The mean nearest-neighbour distance of Ti2AlC (P6_3/mmc) should come to 2.3046 Å, within 0.0010 Å. Runs with r2SCAN in the unnamed code search for the strain along [0001] under uniaxial stress that gives it. The only available settings are -2, -1, 0, +1 and +2 %.

The search starts at +2 %, which gives 2.3106 Å. Because stretching a crystal usually moves its atoms apart, a value that is too high points to 0 % as the next setting. It gives 2.2986 Å. A straight line through the two latest runs hits the target at about +1.0 %. At +1 %, the nearest available setting, the result is 2.3045 Å. This meets the target of 2.3046 Å within tolerance, and no further runs are needed.